Finding the strain along [001] under uniaxial stress that gives Sr2ZrRuO6 (I4/m) a target transverse strain

The goal is a transverse strain of 0.34 %, within 0.06 %, for Sr2ZrRuO6 (I4/m), and the setting we vary is the strain along [001] under uniaxial stress. All runs use MACE-MPA-0 in MACE 0.3.16. Runs are only possible at the following settings: -2, -1, +1 and +2 %.

Starting from +1 %, the result is -0.31 %. Our current value is too low. Physics points the way here: a crystal that is stretched in one direction usually shrinks across it. Following that, we moved to -2 % and obtained 0.65 %. A straight line through the last two runs reaches the target at about -1.0 %. The nearest available setting is -1 %, and it gives 0.32 %. That is close enough to the target of 0.34 %, and no further runs are needed.